Out of 13 crystals that contain indium, the aim was to find one with a bulk modulus of 49.65 GPa, allowing 5.00 GPa. Candidates were calculated one after another with SevenNet-l3i5 in SevenNet 0.13.0.

Earlier calculations had given the mean nearest-neighbour distance for every candidate. These values are collected in the following table.

| candidate | structure | mean nearest-neighbour distance (Å) |
|---|---|---|
| Al2Ga5InP8 | I-4 | 2.392 |
| ScInN2 | P4/mmm | 2.302 |
| Mn2InB2 | Cmmm | 2.100 |
| In4As3P | Amm2 | 2.635 |
| Ga3In2N5 | R3m | 2.016 |
| Li4AlGa2InO8 | C2 | 1.882 |
| AlGa2InSb3As | Cm | 2.620 |
| In2CdSiO6 | R-3 | 1.935 |
| AlInCu3O6 | R3m | 1.956 |
| In3AuP2Te2 | P-4m2 | 2.666 |
| Al2In2As3P | Amm2 | 2.500 |
| LuGa2InO6 | P-3m1 | 2.014 |
| YScIn2N4 | P2/m | 2.338 |

For crystals that contain indium, earlier results indicated that a larger mean nearest-neighbour distance mostly went with a lower bulk modulus. We used this to choose among the candidates.

For the first candidate, YScIn2N4, the calculation gave 175.66 GPa.

Being too high, the result led to the choice of In3AuP2Te2, a crystal with a larger mean nearest-neighbour distance of 2.666 Å, which yielded 45.99 GPa.

With the value inside the tolerance around the target of 49.65 GPa, this crystal was the answer, found after two runs.